### Screening crystals that contain strontium by maximum zone-centre phonon frequency without LO shift

This search asks which of 11 crystals that contain strontium has a maximum zone-centre phonon frequency without LO shift of 335.59 cm⁻¹, within 20.00 cm⁻¹. We calculate the maximum zone-centre phonon frequency without LO shift with PET-OMat-S in UPET, one candidate at a time. From earlier calculations, the mean nearest-neighbour distance of every candidate is known:

```json
[
  {"candidate": "SrLi2Ga (R-3m)", "mean nearest-neighbour distance (Å)": 2.8455},
  {"candidate": "Sr2TaVO6 (P4/mmm)", "mean nearest-neighbour distance (Å)": 2.1579},
  {"candidate": "Sr2Al5Ga3 (P2)", "mean nearest-neighbour distance (Å)": 2.7782},
  {"candidate": "Sr3Hf3Al2C2 (P-4m2)", "mean nearest-neighbour distance (Å)": 2.5538},
  {"candidate": "Sr2TiMnO6 (P4/mmm)", "mean nearest-neighbour distance (Å)": 2.1017},
  {"candidate": "Sr3Mn2O8 (R-3m)", "mean nearest-neighbour distance (Å)": 1.8864},
  {"candidate": "SrScMnFeO6 (R3)", "mean nearest-neighbour distance (Å)": 2.0245},
  {"candidate": "SrSi2 (CdI2 type)", "mean nearest-neighbour distance (Å)": 2.6771},
  {"candidate": "SrZrZn4Sb4 (P2/m)", "mean nearest-neighbour distance (Å)": 2.8029},
  {"candidate": "Sr2GaPN4 (P4mm)", "mean nearest-neighbour distance (Å)": 2.0217},
  {"candidate": "Sr2Cd5Pt5 (P-6m2)", "mean nearest-neighbour distance (Å)": 2.8839}
]
```

Earlier results for crystals that contain strontium show that those with a larger mean nearest-neighbour distance mostly have a lower maximum zone-centre phonon frequency without LO shift. This guides the choice among the candidates.

The search begins with SrSi2, which gives 411.62 cm⁻¹. To bring the value down, the next candidate is Sr2Al5Ga3, with a larger mean nearest-neighbour distance of 2.7782 Å. It gives 352.03 cm⁻¹. This crystal reaches the target of 335.59 cm⁻¹ within the tolerance, and the search stops.